For Zn4CdTeS4 (R3m), which biaxial strain in the (0001) plane gives a volume per atom of 22.9 Å³? Within 0.1 Å³ is close enough. Calculations with Stillinger-Weber in LAMMPS 22 Jul 2025 will tell. The available settings are -2, -1, 0, +1 and +2 %. No others can be run.

The first run is at 0 %. It gives 22.6 Å³.

The result so far is too low. Physics gives a guide here: stretching a crystal usually gives it more volume. Following it, we choose +2 % and obtain 23.1 Å³.

A linear estimate from the last two points puts the target near +1.2 %. We run at +1 %, the closest setting on offer, and get 22.9 Å³.

That is close enough to 22.9 Å³. The search stops after three runs.